## Target density of Ta3WN4 (Imm2) and the biaxial strain in the (010) plane that yields it

We search for the biaxial strain in the (010) plane at which the density of Ta3WN4 (Imm2) reaches 15.32 g/cm³ within 0.05 g/cm³, using SevenNet-l3i5 calculations in SevenNet. The available settings are limited to -2, -1, 0, +1 and +2 %.

At -2 %, the first calculation yields 15.58 g/cm³.
So far the result is too high. From physics, stretching a crystal usually lowers its density. This points to -1 %, and the run gives 15.30 g/cm³.
This value is within the tolerance, which ends the search.